Question: at which share of S replaced by Te does the maximum zone-centre vibration frequency of LaSO (Cmce) reach 440.3 cm⁻¹, within 2.0 cm⁻¹? Answered with MACE-MPA-0 calculations in MACE. Calculations can be done at 25, 50, 75 and 100 % only.

Starting at 75 %, the result is 424.2 cm⁻¹. The value is below the target, and the direction is not yet known. Second run at 50 % gives 440.9 cm⁻¹. That lies close enough to the target of 440.3 cm⁻¹, and the search stops here after two runs.